Which of 8 crystals with the cubic perovskite structure has a band gap of 4.694 eV, to within 0.100 eV? The band gap is obtained candidate by candidate from HSE06 calculations in VASP 6.6.1. All structures had been relaxed with LDA prior to the calculations reported here. Already known for all candidates is the mean atomic mass, shown in the table below.

```
candidate  mean atomic mass (u)
LaAlO3                     42.8
RbMgF3                     33.4
RbZnF3                     41.6
BaZrO3                     55.3
PbTiO3                     60.6
RbNiF3                     40.2
BaTiO3                     46.6
SrTiO3                     36.7
```

In earlier work on crystals with the cubic perovskite structure, crystals with a higher mean atomic mass were mostly found to have a smaller band gap. The search uses this tendency to select candidates.

Calculated first, RbMgF3 has a band gap of 10.127 eV.

Since the result is too high, BaZrO3 is chosen next for its higher mean atomic mass (55.3 u). Its calculation yields 4.752 eV.

The result matches the target of 4.694 eV within the tolerance, so this is the crystal that was looked for.